The objective is a strain normal to the plane of -1.027 % for HgPd5 (P3m1), to within 0.100 %, by adjusting the biaxial strain in the (11-20) plane. Each run is a PBE calculation in VASP 6.6.1. Calculations are available only at the following settings: -1, -0.5, +0.5 and +1 %.

An initial run is made at +0.5 % and gives -0.661 %.

With the result too high, the next setting is chosen on the side indicated by physics: a crystal that is stretched in a plane usually gets thinner across it. The run at +1 % returns -1.257 %.

The neighbouring settings +0.5 % and +1 % give results on either side of -1.027 %, and both miss the tolerance. The best available setting is therefore +1 %, with -1.257 %. On a straight line between the two results, the target corresponds to about +0.81 %.